# Screening of crystals of four elements for a chosen value of the Debye temperature

The aim is to find, among 11 crystals of four elements, one with a Debye temperature of 306.2 K to within 30.0 K. I compute the Debye temperature for one candidate at a time using PET-OMat-S+D3(BJ) in UPET. From earlier calculations, I have the following values of volume per atom for the candidates.

| candidate | structure | volume per atom (Å³) |
|---|---|---|
| Y2ScAlN4 | P2/m | 12.117 |
| Cs2NaYCl6 | Fm-3m | 30.831 |
| Al2InAs2P | I-4m2 | 23.560 |
| Cs5Sr2Bi2Sb | I4mm | 49.355 |
| Sc3Ga2InN6 | C2 | 10.991 |
| YSc2AlN4 | P4/mmm | 11.539 |
| Y2ScInN4 | Cccm | 13.227 |
| Ga4SeC2S | I-4 | 16.374 |
| K8SnPbI12 | P2/m | 40.273 |
| Ga5Sb2AsP2 | P1 | 23.840 |
| ScAl2Ga2N5 | P-1 | 9.380 |

Since earlier results for crystals of four elements mostly pair a larger volume per atom with a lower Debye temperature, I use the volume per atom to pick which candidate to try. A first calculation for Sc3Ga2InN6 yields 645.0 K. With the result above the target, I move to Cs2NaYCl6, whose volume per atom of 30.831 Å³ is larger. The calculation gives 195.4 K. A linear estimate from the last two points gives a volume per atom of about 25.942 Å³. I therefore calculate Ga5Sb2AsP2, with 23.840 Å³ the closest remaining, and get 316.9 K. The value agrees with 306.2 K within the tolerance, so this crystal is the answer to the search.